The aim is to find the biaxial strain in the (001) plane at which AlP (zinc blende) has a lattice thermal conductivity at 300 K of 82.68 W/(m K), to within 0.08 W/(m K). Runs are made with PBEsol in VASP. Only the following settings can be run: -1, -0.5, 0, +0.5 and +1 %.

Starting at -0.5 %, the value comes out as 84.29 W/(m K).

That is higher than wanted, but from one run the direction is unclear. A run at 0 % gives 84.00 W/(m K).

That moved toward the target without reaching it. Going further, to +0.5 %, gives 83.44 W/(m K).

From the last two results, a straight line meets the target at roughly +1.18 %. The run at +1 %, the closest available, gives 82.69 W/(m K).

Since this lies within the tolerance, the setting is accepted and the search ends.